### Ga2TeSe (P-3m1): setting the volume per atom by means of strain along [0001] under uniaxial stress

The aim is to find the strain along [0001] under uniaxial stress at which the volume per atom of Ga2TeSe (P-3m1) reaches 26.460 Å³, within 0.040 Å³. This is determined by calculations with PBE+D3(BJ) in VASP 6.6.1. The set of admissible settings is restricted to -3.6, -2.4, -1.2 and 0 %.

The first run, at 0 %, gives 27.189 Å³.

With the value too high, the relation that stretching a crystal usually gives it more volume determines the side on which to continue. The run at -2.4 % returns 26.699 Å³.

The straight line through the two latest results crosses the target at about -3.6 %. Accordingly, the next run is made at -3.6 %, the closest available setting. It gives 26.474 Å³.

As this lies within the tolerance, the search terminates here.